Shear modulus of crystals of space group C2/m: search for a set value

Target: a shear modulus of 70.2 GPa within 4.0 GPa. Candidates: 11 crystals of space group C2/m. Calculations: SevenNet-0, SevenNet, one at a time. The mean nearest-neighbour distance of each candidate is known from earlier calculations:

| candidate | mean nearest-neighbour distance (Å) |
|---|---|
| Al2Ga2SnO8 | 1.8872 |
| Ti4CN3 | 2.1237 |
| ZrHfTi4N6 | 2.1606 |
| Ge4Te2SeS | 2.8384 |
| YInN2 | 2.3737 |
| Co3NiCu2 | 2.4812 |
| Hf2V2WMo | 2.7774 |
| Al5Ni3Cu2 | 2.4158 |
| HfTi2WC4 | 2.1835 |
| GaInSb2 | 2.9005 |
| La2YAlO6 | 2.0674 |

Among crystals of space group C2/m, a larger mean nearest-neighbour distance has mostly gone with a lower shear modulus in earlier results. The choice of candidate follows this trend.

1. For Co3NiCu2, the first candidate, the shear modulus is 52.0 GPa.
2. Too low, so a crystal with a smaller mean nearest-neighbour distance is next: YInN2, with mean nearest-neighbour distance 2.3737 Å. It gives 72.1 GPa.

The target is 70.2 GPa, and this crystal meets it. Total: two runs.